Among 8 crystals of space group R3m, we look for one with a maximum zone-centre phonon frequency without LO shift of 600.70 cm⁻¹ ± 20.00 cm⁻¹. Candidates are calculated one by one with SevenNet-l3i5 in SevenNet.

Known beforehand is the mean atomic mass of every candidate:

```
candidate  mean atomic mass (u)
Ga2CO                     41.86
Hg5Te3Se2                154.37
Sc2CO                     29.48
Ru4GeC3                   64.12
HfMoCN                    75.11
YBiTeSe                  126.11
Si9Sn7                    67.73
In2SbP                    95.59
```

Since earlier results for crystals of space group R3m mostly pair a higher mean atomic mass with a lower maximum zone-centre phonon frequency without LO shift, the search is guided by the mean atomic mass.

1. The first candidate is YBiTeSe. Its maximum zone-centre phonon frequency without LO shift comes out as 150.71 cm⁻¹.
2. The result is below the target. A lower mean atomic mass is needed, so Ga2CO (41.86 u) comes next and gives 647.99 cm⁻¹.
3. A linear estimate puts the target at a mean atomic mass of about 49.87 u. Ru4GeC3, at 64.12 u, is the nearest remaining candidate and gives 654.17 cm⁻¹.
4. Against the rule of thumb, the result for Ru4GeC3 lies further from the target. Mean atomic mass alone does not decide the outcome, and the search goes on. To lower the result, the next crystal has a higher mean atomic mass: HfMoCN, 75.11 u, giving 613.49 cm⁻¹.

This crystal meets the target 600.70 cm⁻¹, and the search ends.